Locating a specified electron affinity among films that contain selenium

The search covers 9 films that contain selenium. Target: an electron affinity of 4.0 eV, tolerance 0.1 eV. Each candidate is calculated separately with r2SCAN in the unnamed plane-wave code. Structures: relaxed in advance with PBEsol, not with the method used for these values.

Band gap for each candidate, from earlier calculations:

| candidate | crystal structure | film | band gap (eV) |
|---|---|---|---|
| Ge4Sn2Te3Se3(010) | Cm | 18.8 Å | 0.4 |
| Zn2SeS(010) | Cm | 9.7 Å | 2.7 |
| ZrSe2(100) | P2_1/c | 19.2 Å | 0.5 |
| CdSe(10-10) | wurtzite | 14.9 Å | 1.5 |
| Hg5Te2Se2S(11-20) | R3m | 8.8 Å | 0.9 |
| Pb4TeSe2S(110) | P4mm | 9.2 Å | 0.7 |
| Sn2Pb3Te4Se(100) | I4mm | 4.5 Å | 1.2 |
| MgCdSeS(11-20) | P3m1 | 4.2 Å | 3.3 |
| Pb2SeS(10-10) | R-3m | 6.1 Å | 0.2 |

Among films that contain selenium, band gap and electron affinity mostly move in opposite directions in earlier results: a larger band gap goes with a smaller electron affinity. The search uses this. Pb4TeSe2S(110) is calculated first. Its electron affinity is 3.7 eV. To raise the value, a crystal with a smaller band gap is taken: Pb2SeS(10-10), at 0.2 eV. Its result is 4.2 eV. Joining the last two results by a straight line gives a band gap of roughly 0.4 eV for the target. The closest candidate left is Ge4Sn2Te3Se3(010), with 0.4 eV. It gives 4.1 eV. This crystal is the one sought. The search is complete.